The aim is to find, among 12 crystals of two elements, a crystal whose elastic constant C44 is 88.81 GPa to within 5.00 GPa. Each candidate is calculated in turn with PET-OMAD-S using UPET.

The candidates and their mean nearest-neighbour distances, as obtained in earlier calculations, are as follows:

| candidate | structure | mean nearest-neighbour distance (Å) |
|---|---|---|
| Sr2Hg | I4/mmm | 3.38 |
| Na2Se | Pn-3m | 2.70 |
| CoSe2 | Pa-3 | 2.37 |
| ZrN | NiAs type | 2.27 |
| Rh2O3 | R-3c | 2.02 |
| Ta3Pt | Pm-3n | 2.64 |
| Al2Pd | antifluorite | 2.55 |
| VP | NiAs type | 2.37 |
| ZrB | rock salt | 2.43 |
| NaZn3 | Cu3Au type | 2.87 |
| Li3Au | Cu3Au type | 2.79 |
| Ge5Sn | I-4m2 | 2.50 |

Since earlier results for crystals of two elements show that a larger mean nearest-neighbour distance mostly comes with a lower elastic constant C44, that relation is used to decide which candidate to try.

Sr2Hg was calculated first and gives an elastic constant C44 of 13.89 GPa.

The result is too low, so a crystal whose mean nearest-neighbour distance is smaller comes next. That is NaZn3 (2.87 Å), which gives 31.64 GPa.

That is too low, so the next candidate should have a mean nearest-neighbour distance that is smaller: Al2Pd, with 2.55 Å. It gives 50.92 GPa.

As the result lies below the target, the search continues with CoSe2, where the mean nearest-neighbour distance is smaller at 2.37 Å, and obtains 66.48 GPa.

A straight line through the last two results puts the target at a mean nearest-neighbour distance of about 2.11 Å. Of the remaining candidates, Rh2O3 comes closest at 2.02 Å, and it gives 146.89 GPa.

From a straight line through the last two points, the target should lie at a mean nearest-neighbour distance of around 2.27 Å. ZrN, at 2.27 Å, is the closest of those left and gives 88.30 GPa.

This is the one we were after, which ends the search after six runs.